Goal: an effective electron mass of 0.049 mₑ, within 0.010 mₑ. Candidates: 10 crystals that contain calcium. Method: PBE in VASP 6.6.1, one candidate per run. All structures had been relaxed with PBEsol first. That is a different method from the one used here.

Earlier calculations provide the band gap. The table shows it for each candidate.

```
candidate   structure  band gap (eV)
Ca2ZrSnO6      P4/mmm          2.939
Ca4BiSbO         I4mm          0.829
SrCaMg2O8         P-1          3.093
CaMgZnO3         P3m1          1.957
CsRbCa2I6      P4/mmm          3.674
BaCaMg4P4        P2/m          1.224
CaZn3O4           R3m          1.081
BaCaMg4Bi4       P2/m          0.448
SrCaSn2O6      P4/mmm          1.606
SrCaO2           Pnma          3.233
```

Among crystals that contain calcium, earlier results link band gap and effective electron mass. A larger band gap mostly means a larger effective electron mass. We pick candidates on that basis.

1. The calculation for Ca2ZrSnO6 comes first. It gives an effective electron mass of 0.332 mₑ.
2. That is too high. So a crystal with a smaller band gap is next: CaMgZnO3, with 1.957 eV. It gives 0.307 mₑ.
3. This is too high, so we need a smaller band gap. BaCaMg4P4 has 1.224 eV. Its result is 0.374 mₑ.
4. The rule of thumb did not hold for BaCaMg4P4. Its result moved away from the target. The band gap is not all that counts. The search goes on. I need a lower value, so I go to a crystal with a smaller band gap. For Ca4BiSbO, with 0.829 eV, I get 0.207 mₑ.
5. Draw a straight line through the last two results. It meets the target at a band gap of about 0.455 eV. So we try BaCaMg4Bi4, whose band gap is 0.448 eV. It gives 0.048 mₑ.

This crystal fits. The search stops here.